Finding the biaxial strain in the (110) plane at which GaAlN2 (P-4m2) reaches a target volume per atom

The volume per atom of GaAlN2 (P-4m2) depends on the biaxial strain in the (110) plane. Using PBEsol in VASP, we search for the setting that brings it to 11.066 Å³, within 0.020 Å³. Calculations can be carried out only at the following settings: -1.5, 0, +1.5 and +3 %.

We begin at -1.5 % and obtain 10.757 Å³. The value obtained so far is too low. Since stretching a crystal usually gives it more volume, the next run uses 0 %, which gives 10.915 Å³. A linear estimate from the last two runs places the target near +1.4 %. We therefore run at +1.5 %, the closest setting available, and obtain 11.056 Å³. With this value the target of 11.066 Å³ is met within the tolerance, and the search is finished.